We want to find the share of Y replaced by Lu at which YN (rock salt) has a transverse speed of sound of 3.495 km/s, with a tolerance of 0.050 km/s. To do this, we run PBE calculations in Quantum ESPRESSO at several settings. The calculations can only be run at the following settings: 0, 25, 50 and 100 %.

A first run at 0 % returns 4.572 km/s. With the starting setting at one extreme and its result too high, the remaining options all lay in one direction. Following that direction, 25 % was run next and gave 4.193 km/s. The last two runs define a straight line, and it meets the target at about 71 %. Since 50 % is the nearest setting we can use, we run there and find 3.907 km/s. Assuming the result changes linearly through the last two runs, the target lies at about 86 %. Using the nearest possible setting, 100 %, we obtain 3.513 km/s. This result meets the target within the tolerance, so we stopped the search at this point.